### Screening crystals of space group P3m1 by effective electron mass

Looking among 10 crystals of space group P3m1 for an effective electron mass of 0.372 mₑ within 0.010 mₑ. Effective electron mass is calculated for one candidate at a time, with PW91 in ABINIT. Before these runs, each structure was relaxed with PBEsol.

Earlier calculations give the minimum direct gap of each candidate:

```
candidate   minimum direct gap (eV)
YScInN3                         2.1
GaAl3N4                         3.4
ScIn2N3                         0.8
Mg2ZnCdTe4                      1.2
ScGaInN3                        1.8
Mg2ZnCdS4                       2.0
GaAl3As4                        1.1
Mg2ZnCdSe4                      1.3
Al3GaSb4                        0.4
Si5SnC6                         2.4
```

In earlier results for crystals of space group P3m1, the effective electron mass is mostly larger when the minimum direct gap is larger. This is used to pick candidates.

The first candidate, Mg2ZnCdTe4, gives 0.125 mₑ. That is too low, so the next candidate has a larger minimum direct gap: Si5SnC6, with 2.4 eV. It gives 0.417 mₑ. The last two results, joined by a straight line, reach the target at a minimum direct gap of approximately 2.2 eV. The next candidate is therefore YScInN3 (2.1 eV), giving 0.470 mₑ. Contrary to the guide, YScInN3 is further off. Minimum direct gap alone does not set the result. Continuing. To bring the result down, Mg2ZnCdSe4 was tried, having a smaller minimum direct gap of 1.3 eV. It gives 0.132 mₑ. Linear estimate from the last two results: minimum direct gap about 1.9 eV. Closest remaining is ScGaInN3, at 1.8 eV, giving 0.375 mₑ. It is within tolerance, so this is the crystal sought.